YMnBi2 (I4/mmm): search over biaxial strain in the (100) plane for a target mean nearest-neighbour distance

I am searching for the biaxial strain in the (100) plane that brings the mean nearest-neighbour distance of YMnBi2 (I4/mmm) to 3.053 Å, within 0.002 Å. Each run is a PBE calculation in Quantum ESPRESSO 7.5. My runs have to be done at one of 0, +1.5, +3 and +4.5 %.

Run 1 at 0 %: 3.040 Å. The current value is too low, and stretching a crystal usually moves its atoms apart. That points me to +1.5 %, which came out at 3.047 Å. The last two runs, joined by a straight line, point to about +2.8 %. The closest I can take is +3 %, which gives 3.056 Å. End of search, no setting found. The results for the neighbouring settings +1.5 % and +3 % bracket 3.053 Å, yet both miss the tolerance. Best is +3 %, giving 3.056 Å. By linear interpolation the target would sit near +2.5 %.